Search among 10 crystals of space group I4/mmm for a mean nearest-neighbour distance of 1.7366 Å within 0.0200 Å, calculating one candidate at a time with PBE in the unnamed code. The candidates, with mean atomic mass as already known:

```
candidate   mean atomic mass (u)
Nd2CoO4                     58.8
SrLi2Ta2O7                  47.9
LaCo2Si2                    62.6
Nd2MnO4                     58.2
SrMnBiAs                   106.6
Hf2TiN3                     74.5
GeO2                        34.9
ZnPb2F6                     66.0
Ru                         101.1
GdNi2Ge2                    84.0
```

For crystals of space group I4/mmm, earlier results link a higher mean atomic mass mostly to a larger mean nearest-neighbour distance, which guides the next choice.

Start with SrLi2Ta2O7. Its mean nearest-neighbour distance is 2.0490 Å. This is too high, so a crystal with a lower mean atomic mass is taken next: GeO2, whose mean atomic mass is 34.9 u. It gives 1.7377 Å. 1.7377 Å for GeO2 meets the target of 1.7366 Å, after two runs.